Target: a density of 8.27 g/cm³ for SrAu2SnO4 (P-3m1), within 0.01 g/cm³. The setting varied is biaxial strain in the (10-10) plane, and each run uses LDA in VASP. Calculations are restricted to 0, +1.2, +2.4 and +3.6 %, with no values in between.

At 0 %, the first result is 8.36 g/cm³. So far the value is too high. It is known that stretching a crystal usually lowers its density. Accordingly, +2.4 % is tried next and gives 8.27 g/cm³. This is within the tolerance, so the search ends.